# Finding a crystal with a chosen band gap among crystals of space group P312

Among 8 crystals of space group P312, we seek one whose band gap equals 1.772 eV within 0.200 eV, evaluating the candidates one after another with LDA in FLEUR. The crystal structures used here had been relaxed beforehand with a different method, PBEsol.

Each candidate's mean atomic mass, already known, appears in the table below.

| candidate | mean atomic mass (u) |
|---|---|
| Ru6CN2 | 71.8 |
| CaLiAlF6 | 20.9 |
| LiZnAlF6 | 23.7 |
| Nb6C2N | 66.2 |
| Nb6CN2 | 66.4 |
| CdMoSiO6 | 36.9 |
| Ta6CN2 | 125.1 |
| SrBiSbO6 | 57.2 |

For crystals of space group P312, earlier results indicate that the band gap is mostly smaller where the mean atomic mass is higher, and the search made use of this.

The first calculation, for Nb6CN2, yields 0.000 eV. The value falls short of the target, so the next candidate has a lower mean atomic mass. This is CdMoSiO6, with 36.9 u, and it gives 1.782 eV. The search thus ends with this crystal as the one that was sought.